We searched for the biaxial strain in the (001) plane that brings the mean nearest-neighbour distance of Cd2PbF6 (I4/mmm) to 2.392 Å within 0.002 Å, calculating each setting with PBEsol in CP2K. The available runs are restricted to -1.5, 0, +1.5 and +3 %, and intermediate settings were not computed.

The first run, at −1.5 %, gives 2.376 Å. It is known that stretching a crystal usually moves its atoms apart. As the value so far is too low, the search turned to +1.5 %, where the result was 2.407 Å. By a linear estimate from the last two results the target lies near 0.0 %, so the next run was at 0 %, the closest available, giving 2.391 Å. The result falls within the tolerance, so no further runs are needed. In total the search took three runs.